**Finding the biaxial strain in the (001) plane that gives ZnCd3Se3S (Pm) its target volume per atom**

The question for ZnCd3Se3S (Pm) is at which biaxial strain in the (001) plane its volume per atom reaches 27.472 Å³, within 0.030 Å³. We answer it with PBE calculations in VASP. The settings available for runs are 0, +0.8, +1.6 and +2.4 %, and only those.

At +1.6 %, the first result is 27.679 Å³. So far the result is too high. We know that stretching a crystal usually gives it more volume, so that points to 0 % as the next setting. It gives 27.240 Å³. From the last two runs, a linear estimate lands at about +0.85 %. The closest setting we can use is +0.8 %. Result: 27.458 Å³. That is inside the tolerance, so the search stops here after three runs.